The aim is to find which of 12 films with (100) faces has an ionisation energy of 5.351 eV, to within 0.050 eV. The ionisation energy is calculated for one candidate at a time with LDA in CP2K 2026.2. The geometries used here are not relaxed with the same method as the properties. They come from an earlier relaxation with HSE06. The band gap of each candidate is known from earlier calculations and is listed below.

```
candidate        crystal structure    film  band gap (eV)
Zn4CdTeSe4(100)               Imm2   8.2 Å            1.4
Zn2GaNO2(100)               Cmc2_1   9.6 Å            1.4
GeSn4Te5(100)                   I4  19.7 Å            0.7
Ag2SnSeS2(100)              Cmc2_1  18.3 Å            0.5
Pb3O4(100)                    Pbam  13.6 Å            1.3
AlAgHg2S4(100)               I-42m   5.8 Å            1.9
Cd3Hg2SeS4(100)              I-4m2   4.2 Å            1.5
ZnAlNO(100)                 Pca2_1   8.2 Å            1.8
Bi2SO2(100)                   Pnnm   7.6 Å            1.5
Cd2SiSnP4(100)                 I-4   5.8 Å            0.9
Ga2In3P5(100)                I-4m2   6.0 Å            0.4
Mg2CdSeS2(100)              Cmc2_1  12.3 Å            2.3
```

For films with (100) faces, previous results indicate that the ionisation energy is mostly higher where the band gap is larger, and the search makes use of this.

The search starts with Zn4CdTeSe4(100), which gives 5.518 eV. With the value above the target, a candidate with a smaller band gap is needed, and Pb3O4(100) (1.3 eV) gives 6.554 eV. Pb3O4(100) does not follow the expected trend: its result is further from the target. The band gap alone is therefore not a reliable guide, and the search carries on. Since the result is above the target, Ga2In3P5(100) is chosen next for its smaller band gap of 0.4 eV. Its result is 5.346 eV. With this the search is complete after three runs: this is the crystal required.